## Which of the crystals of space group Cm has the wanted effective electron mass

The task is to find, among 12 crystals of space group Cm, a crystal with an effective electron mass of 0.33 mₑ, to within 0.02 mₑ. Each candidate is calculated separately with PBEsol in VASP 6.6.1.

We start from values found in earlier calculations. The following table gives the minimum direct gap for each candidate.

```json
[
  {"candidate": "Cd4HgTe5", "minimum direct gap (eV)": 0.33},
  {"candidate": "MgTi2ZnO6", "minimum direct gap (eV)": 3.64},
  {"candidate": "Mg3Zn2SnO6", "minimum direct gap (eV)": 1.64},
  {"candidate": "Mg5HgTe6", "minimum direct gap (eV)": 1.57},
  {"candidate": "AlGa2SbAs2", "minimum direct gap (eV)": 0.52},
  {"candidate": "CaCu2SiSeS3", "minimum direct gap (eV)": 1.70},
  {"candidate": "Al5In2Sb4AsP2", "minimum direct gap (eV)": 0.56},
  {"candidate": "Si5PbC6", "minimum direct gap (eV)": 1.01},
  {"candidate": "Zn5HgTe6", "minimum direct gap (eV)": 0.81},
  {"candidate": "Na3TaNb2O9", "minimum direct gap (eV)": 2.47},
  {"candidate": "BaSr3Si4N8", "minimum direct gap (eV)": 2.76},
  {"candidate": "YSc3Al2N6", "minimum direct gap (eV)": 2.50}
]
```

In earlier results for crystals of space group Cm, crystals with a larger minimum direct gap mostly show a larger effective electron mass. The choice of candidate follows this trend. We start the search with MgTi2ZnO6 and obtain 1.51 mₑ. That is too high, so next we pick a crystal with a smaller minimum direct gap: Al5In2Sb4AsP2, at 0.56 eV. It gives 0.10 mₑ. From the last two points, a straight line gives a minimum direct gap of about 1.06 eV for the target. We pick Si5PbC6, whose minimum direct gap of 1.01 eV is nearest, and obtain 0.32 mₑ. That value is near enough to the target, and we stop here with this crystal.